Screening crystals of three elements by shear modulus

Here the task is to find, among 14 crystals of three elements, a crystal with a shear modulus of 69.33 GPa, within 3.00 GPa. The shear modulus is calculated in SevenNet with SevenNet-l3i5, candidate by candidate. From earlier calculations, the mean nearest-neighbour distances of the candidates are as follows.

```
candidate,mean nearest-neighbour distance (Å)
MgGa6Co6 (P6/mmm),2.50
Ag3Au5Sn8 (C2/m),2.87
HfPbO3 (cubic perovskite),2.25
ZrHfS4 (P2_1/m),2.57
HfTiN2 (P-6m2),2.18
Si3Ge5Sn2 (I-4m2),2.48
TiAl3N4 (P-43m),1.93
HfCd2O4 (Pbam),2.15
LiGaS2 (P3m1),2.30
Hf2MnCo (I4mm),2.72
AlGa3Au2 (Pn-3m),2.67
ZrTiSi2 (Pmc2_1),2.56
Sr4ZrO6 (R-3c),2.30
MgZn5O6 (Cm),2.00
```

Among crystals of three elements, a larger mean nearest-neighbour distance has mostly gone together with a lower shear modulus in earlier results, and the choice of candidates follows this trend. MgZn5O6 is taken first, with a result of 40.29 GPa. This is too low, so a crystal with a smaller mean nearest-neighbour distance comes next: TiAl3N4, with a mean nearest-neighbour distance of 1.93 Å. It gives 71.37 GPa. It is thus the crystal that was looked for.